Finding the biaxial strain in the (001) plane that gives PbTiO3 (P4mm) a chosen band gap

Using ABINIT with G0W0@PBE, runs at several values of the biaxial strain in the (001) plane are made until the band gap of PbTiO3 (P4mm) is within 0.01 eV of 3.30 eV. The structures used here come from an earlier relaxation with PBEsol. Runs are available only at the following settings: -1.6, -0.8, 0, +0.8 and +1.6 %.

A first run at 0 % yields 3.24 eV. The value is below the target, and a single run cannot tell the direction. A second run at +0.8 % gives 3.19 eV. Drawing a straight line through the last two results puts the target near −0.96 %. The closest setting on offer is −0.8 %, and it gives 3.30 eV. This is close enough to 3.30 eV, so no further runs are needed.